### Setting the volume per atom of InN (wurtzite) through the strain along [1-100] under uniaxial stress

The volume per atom of InN (wurtzite) should reach 15.66 Å³, within 0.01 Å³. The strain along [1-100] under uniaxial stress needed for this is found from PBEsol calculations in VASP. Calculations are available only at the following settings: -1.5, 0, +1.5 and +3 %.

The run at 0 % comes first and gives 15.50 Å³.

It is known that stretching a crystal usually gives it more volume. As the value is too low, the search moves to +3 % and obtains 15.66 Å³. The target of 15.66 Å³ is thus met within the tolerance, and the search stops here.